**A search among crystals of space group P3_121 that contain oxygen for a prescribed band gap**

Which of 9 crystals of space group P3_121 that contain oxygen has a band gap of 6.272 eV, within 0.200 eV? To answer this, the band gap is calculated candidate by candidate at the GLLB-SC level using GPAW. Prior to these calculations, all structures were relaxed using PBEsol. For each candidate, the mean atomic mass is available in advance and is shown below.

```
candidate  mean atomic mass (u)
SrLi2SiO4                 24.20
SiO2                      20.03
AlPO4                     20.33
HfO2                      70.16
Al2O3                     20.39
TiO2                      26.62
Ga2O3                     37.49
B2O3                      13.92
GeO2                      34.88
```

Among crystals of space group P3_121 that contain oxygen, previous calculations show that a higher mean atomic mass generally accompanies a smaller band gap. The selection is informed by this correlation. The search starts with AlPO4, yielding 9.849 eV. The result is above the target, so GeO2, with a higher mean atomic mass of 34.88 u, is calculated next and gives 6.280 eV. The target is met by GeO2, at 6.280 eV, after two runs.